Which of 9 crystals of space group Cmmm that contain antimony has a volume per atom of 29.184 Å³, within 0.700 Å³? We calculate the volume per atom for one candidate at a time with PBEsol in VASP. As a guide, here is the known mean atomic mass of every candidate.

```
candidate   mean atomic mass (u)
K2BiSbF12                     40
NbSbO4                        46
Al4Sb3As                      69
AlFe2Sb3O9                    43
VSbO4                         39
InAu3BiSb                    173
CsSbI4                       127
Sb2O5                         46
TaSbO4                        61
```

In crystals of space group Cmmm that contain antimony, a higher mean atomic mass tends to come with a larger volume per atom. Earlier results show this, and it steers the next pick. First comes NbSbO4, with a result of 13.241 Å³. This lies below the target. We move to a higher mean atomic mass and pick CsSbI4 (127 u). It gives 52.773 Å³. Assuming a straight line through the last two results, the target lies at a mean atomic mass of about 79 u. We pick Al4Sb3As, whose mean atomic mass of 69 u is closest, and get 20.613 Å³. The search ends without a match. By the results so far and the search rule, the wanted crystal should have a mean atomic mass between 69 u and 127 u. No untried candidate lies in that range. The closest result was Al4Sb3As's, at 20.613 Å³.